At which share of N replaced by As does the lattice parameter a of AlGa2N3 (Pm) reach 6.568 Å, within 0.050 Å? I answer this with PBEsol calculations in VASP 6.6.1. The workflow only runs at a fixed set of settings, so I can choose among 0, 66.7, 83.3 and 100 % and no other values.

My first run is at 0 % and gives 5.456 Å. Because the first run, at the end of the range, gave a value that was too low, I could only move in one direction. I chose 83.3 % and obtained 6.689 Å.

The target lies between the results at 0 % and 83.3 %, so I run at 66.7 %, which lies between them. It gives 6.427 Å. The search ends without a match. The target of 6.568 Å lies between the results for 66.7 % and 83.3 %, two neighbouring settings, but neither result is within the tolerance. The closest is 83.3 %, with 6.689 Å. A straight line between the two results reaches the target at about 76 %.